The biaxial strain in the (0001) plane at which the band gap of ScIn3O6 (R3) attains 1.82 eV, to within 0.02 eV, is to be determined. For this purpose, calculations are carried out with WC using SIESTA. The settings open to calculation are restricted to -1.5, 0, +1.5 and +3 %.

A first calculation is made at 0 %, giving 1.95 eV. Because the value is too high and the direction of the required change is not yet known, a second calculation is performed at +1.5 %. The result is 1.81 eV. With this result the target of 1.82 eV is reached within the tolerance, and the search is ended. By interpolation between the calculated points, exactly 1.82 eV would be obtained at about +1.39 %.